A target band gap among crystals of space group I4/mmm

The aim is to find, among 9 crystals of space group I4/mmm, one with a band gap of 0.49 eV to within 0.06 eV. Each candidate was calculated in turn with r2SCAN in GPAW 26.7.0. The crystal structures had been relaxed beforehand with PBEsol.

The mean atomic mass is already known for each candidate:

```
candidate      mean atomic mass (u)
Ca4P2O                         34.0
Cs2InAgBr2Cl4                  79.0
HfAu2                         190.8
Ta2O5                          63.1
HfH2                           60.2
ZrAu2                         161.7
CaC2                           21.4
TiAu2                         147.3
LuNi2B2C                       54.3
```

For crystals of space group I4/mmm, earlier results show that a higher mean atomic mass mostly goes with a smaller band gap. The choice of candidate follows this.

We began with CaC2, which gives 1.50 eV. The result is above the target, so we moved to Cs2InAgBr2Cl4, whose mean atomic mass is higher at 79.0 u. It gives 1.04 eV. The last two results, taken on a straight line, point to a mean atomic mass near 147.9 u. Next is TiAu2, closest at 147.3 u. It gives 0.00 eV. No crystal was found. On the evidence gathered and the rule steering the search, the mean atomic mass ought to lie between 79.0 u and 147.3 u, and no untried candidate has a mean atomic mass in that range. The best result was TiAu2's, at 0.00 eV.